### The bulk modulus of crystals that contain tin: finding a suitable crystal

Which of 10 crystals that contain tin has a bulk modulus of 38.30 GPa, within 4.00 GPa? To answer this, we calculate the bulk modulus of one candidate after another with MACE-MPA-0 in MACE.

Earlier calculations provide the mean nearest-neighbour distance for every candidate. These values are collected below.

| candidate | mean nearest-neighbour distance (Å) |
|---|---|
| Zn2SnO4 (Pbam) | 1.98 |
| TiSnS4 (Imma) | 2.48 |
| EuSnSO2 (P4/mmm) | 2.33 |
| NiAuPdSn (P3m1) | 2.55 |
| Mg4HfSnO8 (P2/m) | 2.06 |
| Ba2FeSnO6 (P4/mmm) | 2.19 |
| TiSi2Ge4SnO16 (Pmm2) | 1.85 |
| Li8SiSnO8 (Amm2) | 1.88 |
| Si2GeSnC (Cm) | 2.09 |
| GeSn7 (Cm) | 2.77 |

Earlier results for crystals that contain tin show that those with a larger mean nearest-neighbour distance mostly have a lower bulk modulus. This guides the choice of the next candidate. We begin with Zn2SnO4, for which the calculation gives 148.60 GPa. This is too high, so a crystal with a larger mean nearest-neighbour distance is taken next: TiSnS4, with a mean nearest-neighbour distance of 2.48 Å. It gives 45.99 GPa. Joining the last two results by a straight line, we expect the target at a mean nearest-neighbour distance of roughly 2.52 Å. Among the candidates left, NiAuPdSn (2.55 Å) is nearest, and its result is 89.86 GPa. For NiAuPdSn, the value moved away from the target rather than toward it. The mean nearest-neighbour distance is therefore not the only factor, and the search goes on. Since the value is too high, the next candidate should have a larger mean nearest-neighbour distance. We choose GeSn7 (2.77 Å), which gives 39.68 GPa. The result matches the target of 38.30 GPa within the tolerance, so this is the crystal we were looking for.